At what share of Zr replaced by Hf does the band gap of ZrO2 (P2_1/c) reach 3.89 eV, within 0.02 eV? Calculations with PBEsol in SIESTA answer this. We may pick from 0, 25, 50, 75 and 100 %. No other setting can be run.

The search begins at 0 %, with a result of 3.48 eV. The first run used the setting at one end of the range. Its result was too low. Only settings on one side remain, so 25 % comes next. It gives 3.54 eV. Still short of the target. Going further, to 50 %, gives 3.65 eV. Right direction, too short a step. We go on to 100 % and get 3.89 eV. The result matches 3.89 eV within the tolerance. We stop here.

Below, the same runs are shown as a table, from first to last.

| share replaced (%) | band gap (eV) |
|---|---|
| 0 | 3.48 |
| 25 | 3.54 |
| 50 | 3.65 |
| 100 | 3.89 |